We want the minimum direct gap of MgO (rock salt) to come to 6.997 eV, within 0.020 eV, and ask which biaxial strain in the (001) plane achieves this. The answer comes from G0W0@PBE calculations in ABINIT. Before these calculations, the structures were relaxed with a different method, PBE. We can carry out runs at -0.8, 0, +0.8 and +1.6 % and at no other settings.

Starting at +0.8 %, we find 6.749 eV. Too low, then. One point says nothing about direction, so we add a run at 0 % and obtain 6.894 eV. The last two points, joined by a straight line, reach the target at about −0.57 %. At −0.8 %, the nearest setting, the result is 6.998 eV. The search is finished, since this value is close enough to 6.997 eV. It took three runs.

The following table summarizes each run described so far, keeping the order in which they were made.

```
strain (%)	minimum direct gap (eV)
0.8	6.749
0	6.894
-0.8	6.998
```